Calculations with r2SCAN, run in GPAW, are made one candidate at a time to find which of 13 crystals of space group P2_13 reaches a lattice parameter a of 6.797 Å, within 0.090 Å. Each candidate is listed here with its mean atomic mass, which needs no new calculation.

<table>
<tr><th>candidate</th><th>mean atomic mass (u)</th></tr>
<tr><td>MoSi</td><td>62</td></tr>
<tr><td>CaPt</td><td>118</td></tr>
<tr><td>AlCo</td><td>43</td></tr>
<tr><td>TiPt</td><td>121</td></tr>
<tr><td>BaPtGe</td><td>135</td></tr>
<tr><td>CoGe</td><td>66</td></tr>
<tr><td>RuSi</td><td>65</td></tr>
<tr><td>CoSbS</td><td>71</td></tr>
<tr><td>RuGe</td><td>87</td></tr>
<tr><td>CoSi</td><td>44</td></tr>
<tr><td>OsSi</td><td>109</td></tr>
<tr><td>GaMo</td><td>83</td></tr>
<tr><td>PdBiTe</td><td>148</td></tr>
</table>

Earlier results indicate that, for crystals of space group P2_13, the lattice parameter a is mostly larger where the mean atomic mass is higher. The choice of candidates follows this pattern. First in line is CoGe, with a calculated value of 4.582 Å. Too low. A higher mean atomic mass should help, so BaPtGe (135 u) comes next and yields 6.799 Å. With this result, the search has found its crystal after two runs.